## Searching crystals of three elements for a wanted Debye temperature

We search 12 crystals of three elements for a Debye temperature of 381.0 K, within 10.0 K, calculating one candidate after another with PET-OMat-S as implemented in UPET. The table below summarizes what earlier calculations give for the volume per atom of each candidate.

| candidate | structure | volume per atom (Å³) |
|---|---|---|
| ZrNbIr2 | Amm2 | 17.52 |
| LaLuFe4 | F-43m | 16.43 |
| TiFePd | Imma | 14.83 |
| ThAl8Fe4 | I4/mmm | 15.00 |
| ScTi2N | P6_3/mmc | 15.26 |
| LiCeBi | half-Heusler | 27.13 |
| Ti2CuW | P4/mmm | 15.43 |
| IrRuSi4 | R-3m | 15.54 |
| WMoC | P3m1 | 12.63 |
| SrLi2Ga | R-3m | 24.64 |
| ZrNb4N5 | C2/m | 11.31 |
| In2Co3Te2 | R-3m | 19.18 |

Among crystals of three elements, earlier results indicate that the volume per atom and the Debye temperature tend to move in opposite directions. This is used to guide the choice.

Our first calculation, for WMoC, yields 470.4 K. With the result above the target, we try LaLuFe4, whose volume per atom of 16.43 Å³ is larger. Its result is 255.4 K. A linear estimate from the last two results points to a volume per atom near 14.21 Å³. The nearest remaining candidate is TiFePd, at 14.83 Å³, which yields 382.2 K. This is the crystal we were looking for, so the search stops here.